## Search over biaxial strain in the (001) plane for a set density of GeSn5N8 (Pm)

Target: a density of 5.56 g/cm³ for GeSn5N8 (Pm), within 0.01 g/cm³. To get there, the biaxial strain in the (001) plane is changed and each run is calculated in the unnamed code with PBE. Calculations are limited to 0, +1, +2 and +3 %.

Beginning with 0 %, the value comes out at 5.69 g/cm³.

Current value too high. As stretching a crystal usually lowers its density, +2 % is the setting to try now. It gives 5.56 g/cm³.

That is within the tolerance of the target, so the search stops here.